Task: among 9 crystals of two elements, find one whose volume per atom is 13.271 Å³, within 0.800 Å³. The volume per atom comes from HSE12s calculations in VASP, done one at a time.

The known mean atomic masses of the candidates are listed below.

| candidate | structure | mean atomic mass (u) |
|---|---|---|
| Al2Ru | antifluorite | 51.68 |
| TiP | rock salt | 39.42 |
| InAs | zinc blende | 94.87 |
| GaP | rock salt | 50.35 |
| TiSi2 | I4/mmm | 34.68 |
| SrPb2 | CdI2 type | 167.34 |
| HfBe2 | P6/mmm | 65.50 |
| ScP | rock salt | 37.97 |
| InSb | wurtzite | 118.29 |

Previous results for crystals of two elements suggest a link: a higher mean atomic mass mostly comes with a larger volume per atom. The choice of candidates follows this. For a start, SrPb2 is taken. Its volume per atom is 35.146 Å³. The value lies above the target, so the next candidate needs a lower mean atomic mass. Al2Ru, with 51.68 u, gives 16.103 Å³. Since the value is too high, ScP is chosen next for its lower mean atomic mass, 37.97 u. It gives 18.761 Å³. This is against the rule of thumb: ScP lies further from the target. Other factors besides the mean atomic mass matter. The search continues. Since the value is too high, TiSi2 is chosen next for its lower mean atomic mass, 34.68 u. It gives 13.874 Å³. That matches the target of 13.271 Å³, so this is the crystal sought. The search stops here.